At which biaxial strain in the (111) plane does the mean nearest-neighbour distance of CsPbBr3 (cubic perovskite) come to 3.221 Å, within 0.001 Å? This is determined here with AM05 calculations carried out in Quantum ESPRESSO. Runs can be carried out only at -2, -1, 0, +1 and +2 %, so the answer has to be found among these settings.

The search begins at 0 %, where the result is 3.218 Å. Stretching a crystal usually moves its atoms apart, as is known from physics. With the current value too low, this fixes the side on which the next setting lies, and +2 % was therefore run. Its result was 3.222 Å.

This is close enough to the target to end the search, which took two runs in total. If the results are interpolated, the setting for exactly 3.221 Å comes out at roughly +1.50 %.